**Pressure and the lattice parameter b of LaYSc2O6 (Pm)**

I wanted to know at which pressure the lattice parameter b of LaYSc2O6 (Pm) reaches 3.621 Å, within 0.001 Å. I answered this with calculations using PBE in VASP 6.6.1. I can only run the calculation at the following settings: 0, 1.5, 3 and 4.5 GPa.

The first run, at 1.5 GPa, gives 3.631 Å. The current value is too high. From physics, pressure usually shortens the lattice parameters. The next setting is therefore 4.5 GPa, and there the value is 3.610 Å. A straight line through the two latest runs points to about 2.9 GPa. The nearest available setting is 3 GPa, where I obtained 3.622 Å. With this result the search is finished, after three runs in total.

The table below lists all runs described above, in the order in which I made them.

```json
[
  {"pressure (GPa)": 1.5, "b (Å)": 3.631},
  {"pressure (GPa)": 4.5, "b (Å)": 3.610},
  {"pressure (GPa)": 3, "b (Å)": 3.622}
]
```